For CoNi2Pd3Si3 (I-4m2), the task is to find the pressure at which the mean nearest-neighbour distance comes to 2.3611 Å, give or take 0.0040 Å. The runs were done with r2SCAN in VASP. One thing to be aware of is that the setting cannot be varied freely. Runs are possible at 0, 3, 6 and 12 GPa and at no other values.

The first run, at 0 GPa, gives 2.3941 Å. The current result is too high, and pressure usually brings the atoms closer together. Putting those two together, the next setting to try was 3 GPa. It gave 2.3811 Å. A straight line through the last two runs reaches the target at about 7.6 GPa. The nearest setting available is 6 GPa, which gives 2.3692 Å. The value moved toward the target, though not far enough. Going further, to 12 GPa, gives 2.3477 Å. Neither 6 GPa nor 12 GPa gives a value within the tolerance, although the target of 2.3611 Å lies between their results and they are adjacent settings. The closest is 6 GPa, with 2.3692 Å. A linear estimate places the target at about 8.3 GPa.

If it helps, this table lists each run from the first to the last.

\begin{tabular}{lr}
\hline
pressure (GPa) & mean nearest-neighbour distance (Å) \\
\hline
0 & 2.3941 \\
3 & 2.3811 \\
6 & 2.3692 \\
12 & 2.3477 \\
\hline
\end{tabular}